Among 12 crystals that contain mercury, one with a band gap of 2.238 eV (tolerance 0.080 eV) is sought. The band gap is calculated candidate by candidate using HSE06 in VASP. The geometries come from an earlier relaxation with PBE.

Known values of mean atomic mass for the candidates are as follows.

| candidate | structure | mean atomic mass (u) |
|---|---|---|
| HgTe | wurtzite | 164.09 |
| Cd4Hg2Te5S | P3m1 | 126.74 |
| CdHg4S5 | I-4m2 | 107.51 |
| K3ZnHg2Sb3 | R32 | 105.46 |
| HgPbTeS | R3m | 141.86 |
| Cd3HgSe2S2 | P3m1 | 94.99 |
| HgAs2O6 | P-31m | 49.60 |
| MgZn3HgTe5 | R3m | 105.90 |
| Hg4Te2SeS | Pmm2 | 146.07 |
| CsRbHgPdI6 | P4/nmm | 128.68 |
| HgPbTeS | P3m1 | 141.86 |
| ZnCdHg2Te4 | I-42m | 136.17 |

The choice is guided by earlier results for crystals that contain mercury: in these, the band gap is mostly smaller where the mean atomic mass is higher.

The first calculation, for CdHg4S5, gives a band gap of 0.628 eV. As the result is too low, the search moves to a lower mean atomic mass, choosing HgAs2O6 (49.60 u). This gives 2.184 eV. HgAs2O6 meets the target with 2.184 eV, after two runs.